### Selecting from crystals of space group R-3m that contain nitrogen by density

Which of 10 crystals of space group R-3m that contain nitrogen has a density of 5.77 g/cm³, within 0.30 g/cm³? To find out, we calculate the density of one candidate after another with LAK in VASP.

Each candidate's mean atomic mass, which is known beforehand, is given below.

| candidate | mean atomic mass (u) |
|---|---|
| Li4BrN | 20.28 |
| YGaN2 | 46.66 |
| ZrHgN2 | 79.96 |
| Li4IN | 28.11 |
| GaN | 41.87 |
| Ta2Nb3N5 | 71.07 |
| TiVN2 | 31.71 |
| GaIn3N4 | 58.78 |
| Zr5C2N3 | 52.22 |
| MgGeN2 | 31.24 |

Since earlier results for crystals of space group R-3m that contain nitrogen show that a higher mean atomic mass mostly goes with a higher density, the mean atomic mass serves as a guide in this search.

The first candidate is YGaN2, and its density comes out as 6.32 g/cm³. To bring the value down, we go to a lower mean atomic mass. The candidate GaN, at 41.87 u, gives 5.57 g/cm³. This crystal is the one sought, and the search ends with two runs in total.